We require a crystal, from 10 films that contain zinc, whose ionisation energy is 6.170 eV (tolerance 0.050 eV). Each candidate is calculated in turn with CP2K at the PBE+D4 level. Structural relaxation was carried out separately, with PBEsol, prior to these calculations.

Values of band gap from earlier calculations are available for all candidates and are given here.

```
candidate        crystal structure    film  band gap (eV)
CdZnS2(11-20)                 P3m1   7.9 Å           2.25
ZnCdTe2(110)                 I-42d   8.9 Å           1.72
ZnTe(10-10)                 P6_3mc  12.4 Å           0.46
ZnO(10-10)                wurtzite   5.6 Å           1.37
Zn2SeS(11-20)                 P3m1   5.8 Å           2.60
MgZnSe2(11-20)                P3m1   6.1 Å           2.51
Zn2HgSeS2(100)                Imm2   7.9 Å           1.58
MgZn2Te2Se(100)               Imm2   6.4 Å           1.73
ZnS(10-10)                  P6_3mc   7.6 Å           1.00
Zn3SeS2(100)                  Imm2   7.7 Å           2.35
```

Earlier results for films that contain zinc show that those with a larger band gap mostly have a higher ionisation energy. This guides the choice of candidates.

Starting with ZnS(10-10), the ionisation energy comes out at 5.056 eV. This is below the target, so a crystal with a larger band gap was chosen next: CdZnS2(11-20), whose band gap is 2.25 eV. It gives 6.147 eV. This crystal fits the target, and the search stops here.